The biaxial strain in the (001) plane is sought at which the band gap of AlGa2InO6 (Cm) comes to 2.15 eV, to within 0.02 eV. Runs use PBEsol with VASP 6.6.1. The answer is limited to the computed settings, which are -1.6, -0.8, 0, +0.8 and +1.6 %.

Starting at -0.8 %, the run gives 2.34 eV. Too high so far. A second run at 0 % fixes the direction and gives 2.29 eV. By linear estimate from the last two runs, the target lies near +2.24 %. The run at +1.6 %, the closest setting available, gives 2.10 eV. Since the target falls between the runs at 0 % and +1.6 %, the next run is at +0.8 %, between them. The result is 2.22 eV. Neither +0.8 % nor +1.6 %, two neighbouring settings, gives a result within the tolerance, although the target of 2.15 eV lies between them. Setting +1.6 % is closer, with 2.10 eV. The target would be reached at about +1.27 % on a straight line between the two.

All runs described above are listed below in the order in which they were made.

```
strain (%)  band gap (eV)
-0.8                 2.34
0                    2.29
1.6                  2.10
0.8                  2.22
```